## Determination of the biaxial strain in the (0001) plane at which AlAgS2 (P3m1) attains a target static permittivity

It was to be determined at which biaxial strain in the (0001) plane the static permittivity of AlAgS2 (P3m1) comes to 22.5 within 0.1. Calculations were performed with the unnamed plane-wave code at the PBEsol level. No runs can be carried out except at -1.5, 0, +1.5 and +3 %.

A first calculation was made at 0 %, yielding 20.2.

With the value below the target and only one run available, a second point was required. At +3 %, 22.5 was obtained.

This lies within the tolerance, and the search is ended.